**Finding the pressure at which Cs2CdS2O6 (R-3m) reaches a target density**

Calculations with PBEsol in GPAW are used to find the pressure at which the density of Cs2CdS2O6 (R-3m) equals 5.13 g/cm³ to within 0.05 g/cm³. Within this work, runs are possible at 0, 1.5, 3 and 6 GPa and at no other settings.

The first run, at 0 GPa, gives 4.66 g/cm³. It is known that pressure raises the density. With the present value too low, the next run therefore uses 3 GPa, which yields 5.00 g/cm³. Still short of the target after a step in the right direction, the search goes on to 6 GPa. The result is 5.23 g/cm³. No setting reaches the target. The neighbouring settings 3 GPa and 6 GPa give results on either side of 5.13 g/cm³, but neither lies within the tolerance. The closer of the two is 6 GPa, with 5.23 g/cm³. A straight line between the two results reaches the target at about 4.7 GPa.